Calculations with PBEsol in CP2K 2026.2 are used to determine the strain along [001] under uniaxial stress at which Ba2ZrSnO6 (P4/mmm) has a density of 6.41 g/cm³, within 0.01 g/cm³. Runs can be carried out at -1.5, 0, +1.5 and +3 %, and at no other settings.

A first calculation is made at 0 % and gives 6.52 g/cm³.

Given that stretching a crystal usually lowers its density, and that the present value is too high, the setting +3 % follows. Its result is 6.41 g/cm³. Since the target of 6.41 g/cm³ is met within the tolerance, the search stops here.